**Selection among crystals of space group Pm by minimum direct gap**

A crystal is sought among 8 crystals of space group Pm whose minimum direct gap lies within 0.1 eV of 0.6 eV. The candidates are calculated in turn with LDA, run in SIESTA. The crystal structures were relaxed beforehand with r2SCAN. The search is guided by the mean atomic mass, which is known for all candidates:

| candidate | mean atomic mass (u) |
|---|---|
| AlGa2Sb3 | 89 |
| Ga7BN8 | 38 |
| Ag6AsPS8 | 63 |
| Si7Ge | 34 |
| Ga7BAs8 | 69 |
| Sc2AlBN4 | 23 |
| Si3GeSn2N8 | 36 |
| ScAl3In4N8 | 44 |

For crystals of space group Pm, earlier results suggest that a higher mean atomic mass usually comes with a smaller minimum direct gap, so the choice follows that trend. We start with Si3GeSn2N8, which gives 1.9 eV. The last value is too high. Choosing a higher mean atomic mass leads to Ga7BAs8, with a mean atomic mass of 69 u, which gives 0.4 eV. Joining the last two results by a straight line gives a mean atomic mass of about 65 u for the target. Among those left, Ag6AsPS8 is closest, at 63 u, and it gives 0.6 eV. Since this value is within the tolerance of the target, the crystal is the one sought, found after three runs.